Among 12 crystals of space group I-42m, we seek a band gap of 1.9 eV, allowing a deviation of 0.2 eV. Calculations with HSEsol in VASP 6.6.1 proceed one candidate at a time. A relaxation with PBE precedes these calculations and fixes the crystal structures.

The following table lists the mean atomic mass of each candidate, which is known beforehand.

```
candidate     mean atomic mass (u)
Li3PS4                       22.50
TiCdCu2Te4                   99.72
HfSn3O8                      55.22
CsRbHf2Cu2N4                 75.85
ZrHf2TiO8                    52.01
MnAl2Te4                     88.47
K2Li2HfTiN4                  37.45
AlGaAg2S4                    55.09
Hf3SnO8                      65.18
LaLuAl2O6                    46.38
Cu2ZnSnSe4                   78.38
In2CdSe4                     93.99
```

The choice of the next candidate follows a trend seen in earlier results for crystals of space group I-42m: a higher mean atomic mass mostly comes with a smaller band gap. We take Hf3SnO8 first and obtain a band gap of 5.1 eV. This result is too high, so we turn to a crystal with a higher mean atomic mass: TiCdCu2Te4, whose mean atomic mass is 99.72 u. It gives 1.1 eV. The last two results, joined by a straight line, point to a mean atomic mass of about 92.81 u. Of the candidates left, In2CdSe4 (93.99 u) comes closest, and its calculation returns 1.5 eV. A straight line through the last two results puts the target at a mean atomic mass of about 88.26 u. Among the remaining candidates, MnAl2Te4 comes nearest (88.47 u), and it gives 1.9 eV. This is the crystal the search looks for, and the search ends after four runs.